Finding the pressure that gives Ge2SeS (R-3m) a chosen density

At which pressure does the density of Ge2SeS (R-3m) reach 5.21 g/cm³, within 0.01 g/cm³? Calculations with r2SCAN in GPAW answer this. Calculations are available only at 0, 0.5, 1 and 2 GPa.

A first calculation at 0 GPa yields 5.14 g/cm³.

The result so far was too low. Since pressure raises the density, the next run used 0.5 GPa. It gave 5.17 g/cm³.

A linear estimate from the last two runs puts the target near 1.17 GPa. The closest setting is 1 GPa, which gives 5.21 g/cm³.

The value is within the tolerance of the target, so the search stopped.